This section describes a search for the biaxial strain in the (11-20) plane at which the calculated mean nearest-neighbour distance of Si4SnC5 (P3m1) equals 1.920 Å within 0.001 Å. All runs used MACE-MPA-0+D3(BJ) as implemented in MACE 0.3.16. Runs are available at 0, +0.5, +1 and +1.5 % and at no other settings.

The initial setting of 0 % results in 1.905 Å. The current value is too low. As stretching a crystal usually moves its atoms apart, the appropriate next setting is +0.5 %, and this yields 1.911 Å. The last step went in the right direction but not far enough, so the next run was made further on, at +1 %. It gives 1.917 Å. The change is in the correct direction but too small. A run at +1.5 %, further along, gives 1.924 Å. Neither +1 % nor +1.5 %, which are neighbours among the available settings, gives a result within the tolerance, although the target of 1.920 Å lies between the two. The closer is +1 %, at 1.917 Å. A straight-line estimate between the two results places the target at approximately +1.21 %.